We search 9 crystals that contain potassium for a formation energy of −2.875 eV/atom, within 0.040 eV/atom, calculating one candidate at a time with r2SCAN+D3(BJ)-ATM in the unnamed code. From earlier calculations we already have the volume per atom of each candidate, and we put them in a table.

\begin{tabular}{lrr}
\hline
candidate & structure & volume per atom (Å³) \\
\hline
KNbO3 & R3m & 12.91 \\
KLiTa2O6 & R3 & 12.22 \\
KSrCO3F & P-6m2 & 15.88 \\
K2TaNbO6 & Fm-3m & 12.67 \\
KNbO3 & C2/m & 15.66 \\
KLiNb2O6 & R3m & 12.66 \\
KNaY4Cu2S8 & Amm2 & 21.85 \\
K2La2ZrSn3O12 & I4mm & 13.48 \\
K2BrClO6 & R3m & 16.23 \\
\hline
\end{tabular}

For crystals that contain potassium, earlier results tell us something useful: when the volume per atom is larger, the formation energy is mostly higher too. So we let the volume per atom steer the search.

1. First up is KNbO3 (R3m). It comes out at −2.809 eV/atom.
2. That is too high, so we pick a crystal with a smaller volume per atom: KLiNb2O6, at 12.66 Å³, which gives −2.749 eV/atom.
3. For KLiNb2O6, the value drifts away from the target, which tells us volume per atom is not the only thing that counts. We carry on with the search. Since we're above the target, we try KLiTa2O6, with its smaller volume per atom of 12.22 Å³. It gives −2.901 eV/atom.

This crystal meets −2.875 eV/atom, and we need to look no further.